Question: which thickness of a film with (110) faces brings the mean nearest-neighbour distance of FePd (P4/mmm) to 2.665 Å, within 0.005 Å? Method: MACE-MPA-0 in MACE. The choice of setting is limited to 3.8, 7.7, 11.5 and 15.3 Å.

The first calculation is done at 7.7 Å. It gives 2.629 Å.

Too low. A single run cannot show the direction, so 3.8 Å is tried next. It gives 2.551 Å.

Moving that way made things worse. The other side is tried next, at 11.5 Å. The result is 2.650 Å.

The direction was right, the distance too short. A run at 15.3 Å gives 2.662 Å.

This lies close enough to the target of 2.665 Å. The search stops after four runs.

Each run from the text above appears in the following table. Rows follow the order of the runs.

```
thickness (Å),mean nearest-neighbour distance (Å)
7.7,2.629
3.8,2.551
11.5,2.650
15.3,2.662
```